Runs with PBE in Quantum ESPRESSO 7.5 search for the pressure that brings the volume per atom of Pt (fcc) to 15.26 Å³, within 0.02 Å³. At 0, 1.5, 3, 4.5 and 6 GPa a run is possible, and at no other setting.

At 3 GPa, the first result is 15.43 Å³. So far the result is too high, and pressure lowers the volume per atom. That points to 4.5 GPa, which gives 15.35 Å³.

By a linear estimate, the target lies near 6.2 GPa. The next run uses the nearest setting, 6 GPa, and returns 15.27 Å³. That is within the tolerance of the target, so the search ends.